We sought the biaxial strain in the (001) plane at which the minimum optical phonon frequency of TiSi (Cmmm) reaches 139.76 cm⁻¹, within 0.80 cm⁻¹. The minimum optical phonon frequency was calculated with PBEsol in SIESTA 5.4.2. Only -1.5, 0, +1.5 and +3 % are available as settings for the runs.

The run at 0 % gives 145.61 cm⁻¹.
Since the result is too high, we tried +3 % to see the trend. It gives 139.61 cm⁻¹.
The target was 139.76 cm⁻¹, and this result is within the tolerance. The search ended after two runs.